I looked for a maximum zone-centre phonon frequency without LO shift of 136.7 cm⁻¹, within 20.0 cm⁻¹, among 9 crystals of space group R32. Each candidate was calculated in turn, using MACE-MPA-0 in MACE 0.3.16. Here is the mean nearest-neighbour distance of each candidate from earlier calculations.

```
candidate   mean nearest-neighbour distance (Å)
Pt6TeSe5                                   2.59
AlGaSe3                                    2.55
SrAl2B2Se7                                 2.13
SrSc2NbO6                                  2.02
LaTiAl2O6                                  1.97
SrSc2ZrO6                                  2.07
Ta3Nb3Sn2                                  2.73
CaSc2ZrO6                                  2.05
BaSc2ZrO6                                  2.08
```

I chose by mean nearest-neighbour distance. In earlier results for crystals of space group R32, crystals with a larger mean nearest-neighbour distance mostly have a lower maximum zone-centre phonon frequency without LO shift.

The first run was for CaSc2ZrO6. It gave a maximum zone-centre phonon frequency without LO shift of 690.4 cm⁻¹. That is too high, so I picked a crystal with a larger mean nearest-neighbour distance: Ta3Nb3Sn2, at 2.73 Å. It gave 141.2 cm⁻¹. This one fits, so I stopped here.